# Search over pressure for a chosen volume per atom of NiPt2IrSi2 (R-3m)

Question: at which pressure does the volume per atom of NiPt2IrSi2 (R-3m) reach 14.464 Å³, within 0.040 Å³? Answered with PET-MAD-S 1.6 calculations in UPET. Runs are limited to 0, 2, 4 and 8 GPa.

First run at 0 GPa: 14.900 Å³. The value so far is too high. Since pressure lowers the volume per atom, the next setting is 2 GPa, which gives 14.673 Å³.

From a linear estimate, the target lies at about 3.8 GPa. Running the nearest setting, 4 GPa: 14.476 Å³. That lies close enough to the target of 14.464 Å³, and the search stops here after three runs.